At what strain along [100] under uniaxial stress does the volume per atom of TiNb3Ru4 (Cmmm) reach 15.599 Å³, within 0.008 Å³? Calculations with PBE in VASP answer this. The choice of setting is limited to -2, -1, 0, +1 and +2 %.

The first run, at +2 %, gives 15.653 Å³.

A value that is too high calls for a change of setting. It is known that stretching a crystal usually gives it more volume. This points to +1 %. With +1 %, the value is 15.602 Å³. The target is met at +1 %, where the value is 15.602 Å³.